Here we search for the biaxial strain in the (001) plane that brings the strain normal to the plane of NbMoO5 (Amm2) to 1.27 %, to within 0.20 %. Each trial is a calculation with PBEsol in the unnamed code. Only -2.4, -1.2, +1.2 and +2.4 % are available as settings for the runs, and any answer must be chosen from among them.

Our first calculation, at +1.2 %, yields -1.07 %. Because the current value is too low, we need to push it the other way. Here a basic physical fact helps: a crystal that is stretched in a plane usually gets thinner across it. Following it, we choose -1.2 % and obtain 1.41 %. This is close enough to 1.27 % to count as a match, so no further runs are needed. In total we made two runs.